**Search for the pressure that gives AlGaSbAs (P3m1) the wanted volume per atom**

For AlGaSbAs (P3m1), the pressure was sought at which the calculated volume per atom equals 24.271 Å³ within 0.070 Å³. All runs used PBEsol in VASP. Only the settings 0, 1, 2 and 4 GPa were accessible in the calculations.

At 0 GPa, the initial value is 25.738 Å³. So far the result is too high, and pressure lowers the volume per atom. The search therefore moves to 2 GPa, where the value is 24.952 Å³. The linear estimate based on the last two runs is about 3.7 GPa. Running at the nearest available setting, 4 GPa, yields 24.280 Å³. The result meets the target of 24.271 Å³ within the tolerance, which ends the search.